Task: search 11 germanium-doped crystals for a substitution energy of 1.15 eV within 0.20 eV, running PBEsol in Quantum ESPRESSO for one candidate at a time. Below, distance to the site's neighbours for each candidate, taken from earlier calculations.

| candidate | crystal structure | defect | mean distance to neighbours (Å) |
|---|---|---|---|
| CaAl2 | cubic Laves | Ge-doped, cell of 24 atoms | 2.8326 |
| SrSi2 | P4_332 | Ge-doped, cell of 24 atoms | 2.4438 |
| MgAlInO4 | Imma | Ge-doped, cell of 28 atoms | 2.0442 |
| Al5BN6 | R3 | Ge-doped, cell of 48 atoms | 2.0091 |
| Si4SnC5 | P3m1 | Ge-doped, cell of 30 atoms | 1.9963 |
| Ti3Al | P6_3/mmc | Ge-doped, cell of 24 atoms | 2.8074 |
| RbMgBO3 | P6_3/mmc | Ge-doped, cell of 36 atoms | 1.7785 |
| CsHgSb | P6_3/mmc | Ge-doped, cell of 24 atoms | 2.6202 |
| Nb6AlAs | Pm-3 | Ge-doped, cell of 32 atoms | 2.8579 |
| Sc3InN4 | I4/mmm | Ge-doped, cell of 32 atoms | 2.1895 |
| AlGa2AsP2 | P3m1 | Ge-doped, cell of 24 atoms | 2.4322 |

Use the trend found earlier for germanium-doped crystals: a larger distance to the site's neighbours mostly means a lower substitution energy.

We start with Ge-doped RbMgBO3: 3.98 eV.

Since the value is too high, Ge-doped SrSi2 follows, its distance to the site's neighbours being larger at 2.4438 Å. It yields −0.07 eV.

By a straight line through the last two points, the target needs a distance to the site's neighbours near 2.2434 Å. Ge-doped Sc3InN4, with 2.1895 Å, is closest among the rest and yields 0.50 eV.

A straight line through the last two results puts the target at a distance to the site's neighbours of about 1.8995 Å. Of the crystals left, Ge-doped Si4SnC5 comes nearest (1.9963 Å), and it gives 1.13 eV.

This is the one looked for. It agrees with 1.15 eV within the tolerance.